The task is to find the strain along [110] under uniaxial stress that brings the mean nearest-neighbour distance of Sr2HfTiO6 (I4/m) to 2.1270 Å, within 0.0006 Å, using PBE in VASP 6.6.1. The runs available to us cover -1, 0, +1 and +2 %, and nothing in between.

Starting with 0 %, the result is 2.1231 Å. We are too low at this point. The physics helps here: stretching a crystal usually moves its atoms apart. So we move to +2 %, and that gives 2.1274 Å.

So we are within the tolerance of the target and can stop here. An interpolation between the runs gives about +1.81 % as the setting for exactly 2.1270 Å.